This section looks for a Fermi velocity of 9.73 ×10⁵ m/s among 9 crystals with the antifluorite structure, with a tolerance of 0.30 ×10⁵ m/s. Calculations use PBEsol in FLEUR MaX-R8.1 and are done one by one. The crystal structures were relaxed beforehand with PBE.

The table below gives the known mean atomic mass for each candidate.

| candidate | mean atomic mass (u) |
|---|---|
| Ti2Ni | 51.48 |
| Si2Sn | 58.29 |
| Al2Pt | 83.01 |
| In2Pt | 141.57 |
| Al2Mo | 49.97 |
| Ga2Pt | 111.51 |
| In2Au | 142.20 |
| Al2Au | 83.64 |
| Al2W | 79.27 |

Among crystals with the antifluorite structure, earlier results link a higher mean atomic mass to a higher Fermi velocity in most cases. We use this to choose.

A first calculation on In2Au gives 11.50 ×10⁵ m/s.

Too high. Next is Ga2Pt, whose mean atomic mass is lower at 111.51 u. The result is 9.75 ×10⁵ m/s.

This is the crystal sought. The search ends after two runs.